# Screening crystals of four elements by volume per atom

Among 10 crystals of four elements, we search for a volume per atom of 13.189 Å³, with a tolerance of 0.700 Å³. The volume per atom is calculated for one candidate after another, with SevenNet-0 in SevenNet 0.13.0.

The mean atomic mass of each candidate is already known. It is listed below.

```
candidate            mean atomic mass (u)
Si2GeSnC2 (P3m1)                       45
Cs2CuAsBr6 (Fm-3m)                     88
AlIn4Sb2P3 (Cm)                        82
BaZr2SnO6 (P4/mmm)                     53
Ge2Sb2Se2S3 (Cm)                       71
Al2InAs2P (I-4m2)                      58
PtPb3Te2Se2 (Pm)                      154
Ca2YRuO6 (C2/m)                        37
Sr3HfSn2O9 (P4/mmm)                    55
CuPb2TeO6 (I4/m)                       70
```

Among crystals of four elements, a higher mean atomic mass mostly goes with a larger volume per atom. This is known from earlier results. It guided my choice. We start with Ge2Sb2Se2S3. The result is 26.610 Å³. The result is above the target. The next candidate should have a lower mean atomic mass. We choose Ca2YRuO6, at 37 u. It gives 13.351 Å³. It meets the target within the tolerance. The search needed two runs to find this crystal.